The aim of this search is an ionisation energy of 3.48 eV within 0.05 eV among 13 films that contain antimony. The ionisation energy of each candidate was calculated individually with PBE in CP2K. The crystal structures had been relaxed with r2SCAN before these calculations.

Each candidate's band gap was already available from earlier calculations. I list them here.

\begin{tabular}{lrrr}
\hline
candidate & crystal structure & film & band gap (eV) \\
\hline
GaIn2Sb2As(11-20) & P3m1 & 4.4 Å & 1.2 \\
CaMg2Sb2(10-11) & P-3m1 & 17.7 Å & 1.0 \\
AlGa2Sb3(11-20) & P3m1 & 4.4 Å & 1.2 \\
GaInSb2(100) & Pmn2\_1 & 8.9 Å & 0.7 \\
ScNiSb(110) & half-Heusler & 4.3 Å & 0.4 \\
YPtSb(110) & half-Heusler & 4.6 Å & 0.2 \\
AlIn2SbAs2(11-20) & P3m1 & 8.6 Å & 1.0 \\
AlGaIn3Sb5(11-20) & R3m & 4.5 Å & 1.2 \\
Al3SbAs2(11-20) & P3m1 & 8.3 Å & 1.0 \\
Ga4SbAsP2(11-20) & R3m & 8.1 Å & 1.0 \\
AlGa2InSb4(11-20) & R3m & 11.0 Å & 0.6 \\
Al7Sb2As5(110) & – & 14 Å, Sb at the surface & 0.4 \\
Al3Ga3Sb2As4(010) & Cm & 12.5 Å & 0.6 \\
\hline
\end{tabular}

In earlier results for films that contain antimony, the ones whose band gap is larger mostly have an ionisation energy that is higher. This trend, which I apply only within films that contain antimony, guided the choice.

1. The first candidate is AlGa2Sb3(11-20), whose ionisation energy comes out as 4.98 eV.
2. To bring the result down, I turned to YPtSb(110), which has a smaller band gap of 0.2 eV. Its result is 3.50 eV.

The calculation for YPtSb(110) gives 3.50 eV, which meets the target of 3.48 eV.